At what share of Ta replaced by Cr does the maximum atomic spin moment of Ta5NbC6 (Pmmm) come to 1.01 μB, within 0.05 μB? To find out, we ran LDA calculations in SIESTA at several settings. These calculations start from structures that had already been relaxed with PBEsol. The settings open to us are 40, 60, 80 and 100 %, and no runs are possible in between.

At 80 %, the first calculation yields 1.23 μB. Because the result is too high and the trend is not yet known, a second calculation follows at 60 %, with 1.85 μB. That moved away from the target, so we turn around and try 100 %, which yields 1.02 μB. This meets the tolerance, and the search is finished.